## Crystals of space group Imm2: looking for a chosen density

The aim is a crystal with a density of 5.05 g/cm³, within 0.20 g/cm³, chosen from 13 crystals of space group Imm2. Candidates are calculated one by one with PBE in GPAW. For every candidate the mean atomic mass is known in advance, as the following table shows.

| candidate | mean atomic mass (u) |
|---|---|
| Cd3TeSeS | 96.0 |
| CaZrSi2Ge2 | 55.5 |
| Mg6SiGeSn | 40.6 |
| Ta4Nb4PC7 | 75.7 |
| SiGe2 | 57.8 |
| TiAl3 | 32.2 |
| NaCdAu2Ge2 | 112.4 |
| Zn3Ge3P4F4 | 43.9 |
| Ga4InAs5 | 76.8 |
| Si3GeC2 | 30.2 |
| Mg4CdTe4S | 75.2 |
| Si2Ge2SnC | 55.4 |
| Pb3TeSeS | 143.4 |

Earlier results tell me that, for crystals of space group Imm2, the density mostly follows the mean atomic mass. This guides which candidate I try next. To begin, I calculate NaCdAu2Ge2 and obtain a density of 8.91 g/cm³. Since the value lies above the target, I choose a crystal with a lower mean atomic mass. This is CaZrSi2Ge2 (55.5 u), which gives 4.51 g/cm³. A linear estimate from the last two runs gives a mean atomic mass of about 62.5 u. The closest candidate still available is SiGe2, at 57.8 u, and it comes out at 4.23 g/cm³. The result for SiGe2 moved away from the target, against the rule of thumb, so the mean atomic mass is not all that matters. I carry on with the search. Since the value lies below the target, I choose a crystal with a higher mean atomic mass. This is Mg4CdTe4S (75.2 u), which gives 3.87 g/cm³. This goes against the rule of thumb: Mg4CdTe4S takes me further from the target. So the mean atomic mass is not the whole story, and I keep going. Since the value lies below the target, I choose a crystal with a higher mean atomic mass. This is Cd3TeSeS (96.0 u), which gives 5.27 g/cm³. The result is too high. The next candidate should have a lower mean atomic mass, so I take Ga4InAs5, with 76.8 u, and obtain 5.10 g/cm³. This is close enough to the target of 5.05 g/cm³, so I stop here with this crystal after six runs.